We have 8 films that contain scandium and want one whose ionisation energy is 4.42 eV, give or take 0.09 eV. The ionisation energy is calculated with GPAW at the WC level, one crystal at a time. Before these calculations, the crystal structures were relaxed with a different method, PBEsol.

Earlier calculations provide the following values of the band gap for the candidates.

| candidate | crystal structure | film | band gap (eV) |
|---|---|---|---|
| ScAlInN3(010) | Imm2 | 4.5 Å | 1.33 |
| Y2ScAlO6(11-20) | – | 8 Å, O at the surface | 3.73 |
| ScAuO2(10-10) | P6_3/mmc | 13.9 Å | 1.88 |
| Y6Sc3Al3S4O14(11-20) | – | 8 Å, S at the surface | 3.08 |
| Y6Sc3Al3Se4O14(11-20) | – | 8 Å, Se at the surface | 2.50 |
| Sc2AlN3(001) | Immm | 18.3 Å | 0.60 |
| ScAlN2(11-20) | P3m1 | 6.7 Å | 2.30 |
| Sc3Al2N5(001) | – | 11 Å, Al at the surface | 0.23 |

Earlier results for films that contain scandium show that those with a larger band gap mostly have a higher ionisation energy. We use this to guide our choice.

1. The first candidate is ScAuO2(10-10). Its ionisation energy comes out as 5.21 eV.
2. We are above the target, so we go to ScAlInN3(010), whose band gap is smaller at 1.33 eV. This gives 4.42 eV.

The result is near enough to 4.42 eV, and this crystal is the one we wanted.